At which pressure does HfSi3O8 (Fmm2) have a lattice parameter a of 5.458 Å, within 0.003 Å? To be answered by PBE calculations in CP2K 2026.2. Runs are available only at 0, 1.5, 3 and 6 GPa.

Run 1, at 0 GPa: 5.474 Å. Value so far is too high. Since pressure usually shortens the lattice parameters, the next setting is 3 GPa, which gives 5.445 Å. A line through the last two results gives about 1.7 GPa. Nearest setting is 1.5 GPa, result 5.459 Å. The result is close enough to 5.458 Å. Search ends.